The target was a mean nearest-neighbour distance of 2.8449 Å, with a tolerance of 0.0080 Å, and the candidates were 9 crystals that contain gold. Each run used r2SCAN in VASP 6.6.1 and covered a single candidate.

The mean atomic mass of each candidate was already known and was listed in the table below.

| candidate | mean atomic mass (u) |
|---|---|
| In4AuPd (P4/mmm) | 127.1 |
| ZnAu2GeTe4 (I-4) | 130.3 |
| Cu3Au2PdSn6 (R3) | 116.9 |
| InAu2Sb3 (Imm2) | 145.7 |
| Ag5AuSn6 (P-3m1) | 120.7 |
| ScInAu2S4 (P222_1) | 85.2 |
| NaAuAs (P6_3/mmc) | 98.3 |
| TlAuPd2 (P4/mmm) | 153.5 |
| Nb6AuPt (Pm-3) | 118.7 |

The choice was guided by earlier results for crystals that contain gold: among them, a higher mean atomic mass mostly came with a larger mean nearest-neighbour distance. The first candidate was Nb6AuPt, whose mean nearest-neighbour distance came out as 2.6389 Å. The last value fell short of the target, so InAu2Sb3, with its higher mean atomic mass of 145.7 u, was calculated next, giving 2.7095 Å. The value lay below the target, so the search moved to a higher mean atomic mass. For TlAuPd2, with 153.5 u, the calculation gave 2.8394 Å. The value was close enough to 2.8449 Å, and the search stopped with this crystal.